I looked for a crystal among 14 crystals that contain magnesium with a band gap of 5.13 eV within 0.10 eV, calculating one candidate at a time with PBE in VASP 6.6.1.

For each candidate, the formation energy is known from previous calculations:

| candidate | structure | formation energy (eV/atom) |
|---|---|---|
| Mg2ZnCdTe2Se2 | Cmm2 | −0.787 |
| MgSnPb4Te6 | P-3m1 | −0.448 |
| Ba2MgF6 | P-3m1 | −3.599 |
| Mg2NbGeO6 | R3 | −2.325 |
| MgZn3S4 | Cm | −0.948 |
| MgMn3Ni8Sn4 | Pm-3m | −0.204 |
| MgIn | P4/mmm | −0.096 |
| MgScZr6Si8 | C2 | −0.785 |
| Mg3B2S6 | Pnnm | −0.932 |
| MgSnAs2 | P3m1 | −0.256 |
| BaSrCaMgSn2O8 | P3m1 | −2.200 |
| Mg3As2O8 | P2_1/c | −2.044 |
| Mg3Zn3TeS5 | P3m1 | −1.011 |
| MgNb2O6 | P4_2/mnm | −2.746 |

In earlier results for crystals that contain magnesium, the band gap was mostly smaller where the formation energy was higher. I took this as the guide for the search.

I started with Mg3As2O8. Its band gap comes out as 3.66 eV.

Below the target. MgNb2O6 has a lower formation energy, −2.746 eV/atom, and gives 2.17 eV.

Against the rule of thumb, MgNb2O6 moved the value away from the target. The formation energy evidently does not decide alone. I continued from there. Since the value is too low, the next choice is Ba2MgF6, whose formation energy is lower at −3.599 eV/atom. The result is 5.16 eV.

This is the crystal I was looking for, so the search ends here.